We calculate the mean nearest-neighbour distance of 10 crystals of the CdI2 type with PET-OMat-S in UPET 0.3.1, one candidate at a time, until one comes within 0.0300 Å of 2.7993 Å. The following table gives the mean atomic mass of each candidate, known before the search starts.

| candidate | mean atomic mass (u) |
|---|---|
| Co2Ag | 75 |
| Al2Co | 38 |
| AuPd2 | 137 |
| Ag2O | 77 |
| Nb2N | 67 |
| Rh2Ru | 102 |
| CoRu2 | 87 |
| Li2F | 11 |
| Ag2Au | 138 |
| V2N | 39 |

The search draws on a trend seen in earlier results for crystals of the CdI2 type: a higher mean atomic mass mostly comes with a larger mean nearest-neighbour distance.

1. For Co2Ag, the first candidate, we get 2.4868 Å.
2. That is too low, so we move to a crystal with a higher mean atomic mass: Rh2Ru, at 102 u. It gives 2.6715 Å.
3. Below target. Going to a higher mean atomic mass, we calculate AuPd2 (137 u) and get 2.8043 Å.

The result lies within the tolerance, which makes this crystal the answer.